### Finding the strain along [001] under uniaxial stress at which SiGe3O8 (C2/m) reaches the wanted volume per atom

At what strain along [001] under uniaxial stress does the volume per atom of SiGe3O8 (C2/m) come to 8.932 Å³, within 0.004 Å³? The runs below, done with r2SCAN in GPAW, answer this. Keep in mind that we can run it at -2.4, -1.6, -0.8 and 0 %, and at no other setting.

The first run, at 0 %, gave 8.957 Å³.

Up to now the value is too high. It is known that stretching a crystal usually gives it more volume. Following that, the search moves on to -1.6 %, where the result is 8.904 Å³.

Drawing a straight line through the last two results puts the target at roughly -0.75 %. The closest setting I could use was -0.8 %, and it gave 8.931 Å³.

That meets the target within the tolerance, so there was no need to go further. In all, the search used three runs.

I have collected all of these runs in the table below, kept in the order in which they were made.

```json
[
  {"strain (%)": 0, "volume per atom (Å³)": 8.957},
  {"strain (%)": -1.6, "volume per atom (Å³)": 8.904},
  {"strain (%)": -0.8, "volume per atom (Å³)": 8.931}
]
```